# Finding the biaxial strain in the (0001) plane at which NbCo6W (P-6m2) reaches a wanted volume per atom

Using VASP with PBEsol, we search for the biaxial strain in the (0001) plane at which the volume per atom of NbCo6W (P-6m2) equals 11.30 Å³, allowing 0.04 Å³. Runs can be performed at -2.4, -1.2, 0, +1.2 and +2.4 %, but not at any intermediate setting.

Starting at +2.4 %, we obtain 11.66 Å³. Given that stretching a crystal usually gives it more volume, we step from a result that is too high to 0 %. There we find 11.29 Å³. This lies within the tolerance, which completes the search.